### Locating, among sheets that contain tin, a crystal of given electron affinity

The question here is which of 11 sheets that contain tin has an electron affinity of 5.040 eV, to within 0.070 eV. I calculated the electron affinity of the candidates one after another with HSE06@PBE, using GPAW. All calculations start from structures that I relaxed previously with PBE+D3(BJ).

From earlier calculations, I compiled the band gap of all candidates, as listed below.

| candidate | form | band gap (eV) |
|---|---|---|
| ZrSnN2Cl2 | single layer | 2.623 |
| ZrHfSn2S8 | 2 layers | 2.164 |
| SnP2S6 | single layer | 2.239 |
| Hf2SnS6 | 2 layers | 1.926 |
| SnSe2 | parallel, Se over Se | 1.266 |
| SnPbI4 | single layer | 2.824 |
| ZrSnSe3S | single layer | 1.596 |
| GeSn2Se6 | 3 layers | 0.898 |
| HgSnSe2 | 4 layers | 1.047 |
| BaSnF4 | single layer | 5.163 |
| HfSn3Se8 | 3 layers | 0.824 |

Within sheets that contain tin, earlier calculations show that the electron affinity mostly moves against the band gap, such that a larger band gap means a smaller electron affinity. The search followed this trend. The search opened with SnP2S6, which yielded 4.613 eV. The result lies below the target, which calls for a smaller band gap. I took Hf2SnS6, at 1.926 eV, and its calculation gave 5.176 eV. A linear estimate from the last two results places the target near a band gap of 2.002 eV. The nearest remaining candidate is ZrHfSn2S8, with 2.164 eV, which gave 4.995 eV. This agrees with 5.040 eV within the tolerance, so no further candidates needed to be examined.